This entry records a search among 12 crystals that contain phosphorus for an elastic constant C12 of 144 GPa, within 2 GPa. I run PET-MAD-S 1.6 in UPET for one candidate at a time.

Earlier calculations give the following mean nearest-neighbour distance for the candidates:

```
candidate,mean nearest-neighbour distance (Å)
Al3Ga2InP6 (P31m),2.3799
Ga5As4P (I-4m2),2.4316
KZrPBr2 (P-6m2),2.7474
Al4P3N (P-43m),2.1290
BaNaGa3P4 (P-43m),2.5558
YP (rock salt),2.8444
B4P3N (R3m),1.8179
Al3Ga2AsP4 (R3m),2.3745
Cu2AgPSe4 (I-42m),2.3495
LuZn3As2P (P-6m2),2.3860
In3Sb2P (P3m1),2.6896
Y3ScP4 (Pm-3m),2.8040
```

The choice is guided by earlier results for crystals that contain phosphorus, where a larger mean nearest-neighbour distance has mostly come with a lower elastic constant C12.

1. The first candidate is Cu2AgPSe4, and its elastic constant C12 comes out as 56 GPa.
2. The result is too low. Next is B4P3N, whose mean nearest-neighbour distance is smaller at 1.8179 Å, and it gives 143 GPa.

That matches the target of 144 GPa, so the search ends here after two runs.